We look for the share of Ga replaced by Al at which GaN (zinc blende) has a density of 4.788 g/cm³, within 0.100 g/cm³, and run PBEsol calculations in VASP to find it. Only 0, 25, 50, 75 and 100 % are available as settings for the runs.

The first run, at 0 %, gives 6.118 g/cm³. Our first run sits at an extreme setting, and its value comes out too high. Only settings on one side remain, so we try 25 % next, which gives 5.446 g/cm³. A straight line through the last two runs reaches the target at about 49 %. The nearest available setting is 50 %, which gives 4.744 g/cm³. With this result inside the tolerance, the search is complete.